At which share of Ti replaced by Hf does the mean nearest-neighbour distance of TiB2 (P6/mmm) reach 1.955 Å, within 0.002 Å? Runs with PET-OMAD-S in UPET 0.3.1 answer this. Runs are restricted to 0, 25, 50, 75 and 100 %, and the search is confined to these settings.

First, 100 %: the run gives 2.037 Å.
The opening run, at the extreme setting, gave a value above the target. That leaves settings on a single side, and 50 % came next, with a result of 1.977 Å.
By a straight line through the last two runs, the target lies at about 32 %. Taking the nearest setting, 25 %, the result is 1.954 Å.
That result is within the tolerance, and the search stops after three runs.